### Looking through crystals of space group P3m1 for the required elastic constant C13

I have 12 crystals of space group P3m1 to choose from, and I want one with an elastic constant C13 of 41.2 GPa within 3.0 GPa. I compute the elastic constant C13 for one candidate at a time, with PBEsol in SIESTA 5.4.2. For each candidate, the formation energy from earlier calculations is listed below.

```
candidate	formation energy (eV/atom)
MgHg2Te3	-0.36
Si2Ge3Sn3	0.09
Zn2TeSe	-0.40
MgZnO2	-2.14
SiGeSn2	0.18
Zn2SeS	-0.69
InCuSeS	-0.34
B2PN	-0.47
ZnHg2S3	-0.55
MgMnO2	-2.07
GaBN2	-0.77
AlCuAg	-0.03
```

I used a trend from earlier results for crystals of space group P3m1. Those with a higher formation energy mostly have a lower elastic constant C13. First I calculated Si2Ge3Sn3, and the elastic constant C13 is 27.1 GPa. The value is below the target. I therefore chose MgHg2Te3, with its lower formation energy of -0.36 eV/atom, and got 31.1 GPa. The value is too low. So the next pick is ZnHg2S3, whose formation energy is lower, at -0.55 eV/atom. It gives 60.0 GPa. A straight line through the last two results puts the target at a formation energy of about -0.43 eV/atom. Of the remaining candidates, Zn2TeSe comes nearest (-0.40 eV/atom), and it gives 40.9 GPa. This crystal meets the target of 41.2 GPa, and I stopped the search here.